## Finding the biaxial strain in the (0001) plane that gives BaZrB2O6 (R-3) the mean nearest-neighbour distance we want

For BaZrB2O6 (R-3), we look for the biaxial strain in the (0001) plane that brings the mean nearest-neighbour distance to 1.578 Å, within 0.001 Å. Each run uses PBEsol in Quantum ESPRESSO. We can only run calculations at -3, -2, -1 and 0 %, so those are the settings we have to work with.

Running first at 0 %, we get 1.587 Å. Right now we are too high. Here the physics helps: stretching a crystal usually moves its atoms apart. That points us to −2 %, which gives 1.578 Å. That falls inside the tolerance around the target, and we are done after two runs.